The question is at which biaxial strain in the (0001) plane the maximum zone-centre phonon frequency without LO shift of MgZn2O3 (P3m1) reaches 669 cm⁻¹, within 1 cm⁻¹. Calculations with rigid-ion Morse in LAMMPS answer it. No runs can be made at settings other than -0.75, 0, +0.75 and +1.5 %.

A first run at 0 % gives 684 cm⁻¹. The result lies above the target. The direction of change is not yet known. A second run follows at +1.5 %. It gives 669 cm⁻¹. The target of 669 cm⁻¹ is met within the tolerance. The search stops here.